Which of 15 crystals of space group P4/mmm has a mean nearest-neighbour distance of 2.67 Å, within 0.04 Å? The mean nearest-neighbour distance is calculated with PBEsol in VASP, one candidate at a time.

The following table gives the known mean atomic mass of each candidate.

```
candidate  mean atomic mass (u)
LuTiN2                       63
ZrZn2Al                      62
FeCo2Pt                      92
Ca2TeS                       60
Sc2ZnGeO6                    32
AgPt5                       181
EuVSO2                       53
Cs2AgBiI6                   134
MgNiO2                       29
TiRh                         75
Ca2CrNiO6                    29
GeAs                         74
ZrAl                         59
ZrTi2PbO6                    49
ZrTaNb2N4                    64
```

Among crystals of space group P4/mmm, a higher mean atomic mass mostly goes with a larger mean nearest-neighbour distance, according to earlier results. This helps us choose the next candidate.

1. For the first candidate, Sc2ZnGeO6, we obtain a mean nearest-neighbour distance of 1.97 Å.
2. We are below the target, so we move to TiRh, with a higher mean atomic mass of 75 u. Its result is 2.67 Å.

That matches the target of 2.67 Å, and the search is complete.